Finding the biaxial strain in the (001) plane that gives Li2VSe2 (Fmm2) a chosen strain normal to the plane

For Li2VSe2 (Fmm2) we are looking for the biaxial strain in the (001) plane that gives a strain normal to the plane of −0.70 %, with a tolerance of 0.20 %. The calculations use PBEsol in GPAW. Keep in mind that runs are possible only at -2, -1, +1 and +2 %, and at no other setting.

First we try +2 %. The result is −1.63 %.

The value so far is too low. We know that a crystal that is stretched in a plane usually gets thinner across it, so the next setting should be on the side this points to. That is −1 %, and it gives 0.86 %.

From the last two runs, a linear estimate says about +0.9 %. We go to +1 %, as close as we can get, and the result is −0.83 %.

That is within the tolerance of the target, so the search ends here.